## Searching films that contain indium for a target ionisation energy

The task is to find, among 12 films that contain indium, the one with an ionisation energy of 5.25 eV within 0.02 eV. Calculations with r2SCAN in GPAW treat the candidates one by one. The calculations use crystal structures relaxed beforehand with another method, PBE.

Each candidate already has a calculated band gap from earlier work, listed here:

<table>
<tr><th>candidate</th><th>crystal structure</th><th>film</th><th>band gap (eV)</th></tr>
<tr><td>In3AsP2(100)</td><td>I-4m2</td><td>8.5 Å</td><td>1.317</td></tr>
<tr><td>GaInAs2(11-20)</td><td>P3m1</td><td>6.3 Å</td><td>1.121</td></tr>
<tr><td>InAs(110)</td><td>zinc blende</td><td>8.7 Å</td><td>1.071</td></tr>
<tr><td>Al5Ga5In5As9P6(010)</td><td>–</td><td>10 Å, P at the surface</td><td>1.108</td></tr>
<tr><td>In2Se3(0001)</td><td>R-3c</td><td>9.4 Å</td><td>1.437</td></tr>
<tr><td>In4SbAsP2(010)</td><td>Cm</td><td>8.7 Å</td><td>1.232</td></tr>
<tr><td>GaIn2As2P(11-20)</td><td>P3m1</td><td>6.3 Å</td><td>0.817</td></tr>
<tr><td>AlGaInAs3(010)</td><td>Imm2</td><td>10.4 Å</td><td>1.092</td></tr>
<tr><td>GaInP2(11-20)</td><td>P3m1</td><td>8.1 Å</td><td>1.963</td></tr>
<tr><td>CuInS2(110)</td><td>I-42d</td><td>9.9 Å</td><td>0.791</td></tr>
<tr><td>AlIn4As5(010)</td><td>Cm</td><td>8.6 Å</td><td>1.279</td></tr>
<tr><td>InCuTe2(110)</td><td>I-42d</td><td>6.7 Å</td><td>0.709</td></tr>
</table>

Among films that contain indium, a larger band gap mostly goes with a higher ionisation energy, according to earlier results. The search uses this to choose candidates.

Starting with CuInS2(110), the search obtains 5.22 eV.

That is too low, so the next candidate has a larger band gap: InAs(110), with a band gap of 1.071 eV. It gives 5.17 eV.

Contrary to the rule of thumb, the value for InAs(110) lies further from the target, so other factors besides the band gap play a part. Since the value lies below the target, the search picks GaInAs2(11-20), whose band gap of 1.121 eV is larger. It gives 5.47 eV.

The value is too high, so AlGaInAs3(010), with a smaller band gap of 1.092 eV, comes next and gives 5.24 eV.

With this match, the search concludes after four runs.